### Adjusting biaxial strain in the (010) plane to reach a chosen volume per atom in AlH3 (Pnnm)

Goal: a volume per atom of 9.088 Å³ (within 0.030 Å³) for AlH3 (Pnnm), to be reached by adjusting the biaxial strain in the (010) plane. All runs used PET-OMat-S+D3(BJ) in UPET 0.3.1. The runs were limited to -4.5, -3, -1.5 and 0 %. No other settings were possible.

A first calculation at 0 % gave 9.299 Å³.
Result too high. Because stretching a crystal usually gives it more volume, the search moved to -1.5 %, which returned 9.086 Å³.
This result was close enough to the target of 9.088 Å³, within the tolerance, and the search was finished.